# Finding the strain along [110] under uniaxial stress at which Ga4SbAs3 (P-43m) reaches a wanted uniaxial stress

We look for the strain along [110] under uniaxial stress at which Ga4SbAs3 (P-43m) has a uniaxial stress of −3.049 GPa (to within 0.300 GPa), using PET-OMAD-S in UPET. Runs can be performed at -3, -1.5, +1.5 and +3 %, but not at any intermediate setting.

We start at −1.5 %, which gives −1.455 GPa. The result so far is too high. Since more stretching needs more tensile stress, we move to −3 %, which gives −2.979 GPa. This matches the target of −3.049 GPa within the tolerance, so the search ends.